**Searching crystals that contain cadmium for a target effective electron mass**

Here, 9 crystals that contain cadmium are candidates. One of them should have an effective electron mass of 0.16 mₑ, within 0.01 mₑ. The candidates are calculated one by one with PBE, using CP2K. The band gap of each candidate is known from earlier calculations. The values are listed below.

```
candidate          band gap (eV)
MgZnCd2TeS3 (Pm)           1.055
Cd3TeSeS (Imm2)            0.424
MgCd7Se8 (P3m1)            0.630
V2ZnCdO7 (C2/m)            2.158
MgCdSe2O8 (C2/m)           2.011
Zn4CdTe2Se2S (Cm)          0.704
Cd2SeS (Cm)                0.727
Zn3Cd5SeS7 (P3m1)          0.620
HfCd4SnO8 (P2/m)           0.842
```

Among crystals that contain cadmium, a larger band gap has mostly been found together with a larger effective electron mass. The choice of candidates is guided by this. A first calculation is made for Zn4CdTe2Se2S. It gives 0.08 mₑ. Too low a value is found. Next comes Cd2SeS, whose band gap is larger, at 0.727 eV. The result is 0.09 mₑ. The result is too low. A larger band gap is therefore sought. MgZnCd2TeS3 is chosen (1.055 eV), and it gives 0.15 mₑ. With this crystal, the search is complete after three runs.